Setting the volume per atom of SnTeS (P3m1) through the choice of strain along [0001] under uniaxial stress

We seek the strain along [0001] under uniaxial stress at which the volume per atom of SnTeS (P3m1) reaches 26.96 Å³ within 0.02 Å³, using calculations with PBE+D3(BJ) in CP2K. Computations were restricted to 0, +1, +2 and +3 %.

At 0 %, the first run yields 26.49 Å³.

As stretching a crystal usually gives it more volume and the result so far is too low, the search moves to +2 %, giving 26.78 Å³.

A straight line through the last two runs reaches the target at about +3.2 %. The nearest available setting, +3 %, gives 26.95 Å³.

The result matches the target of 26.96 Å³ within tolerance, and no further runs are needed.